This report covers a search for the biaxial strain in the (0001) plane that gives GaAlN2 (P3m1) a volume per atom of 11.205 Å³ within 0.030 Å³, based on PBE calculations in VASP. Runs can only be made at the following settings: -2, -1, 0, +1 and +2 %.

Starting at −2 %, the result is 10.856 Å³. The result so far is too low, and stretching a crystal usually gives it more volume. On that basis the search continues with 0 %, which returns 11.197 Å³. That meets the target of 11.205 Å³ within the set tolerance, so no further runs are needed.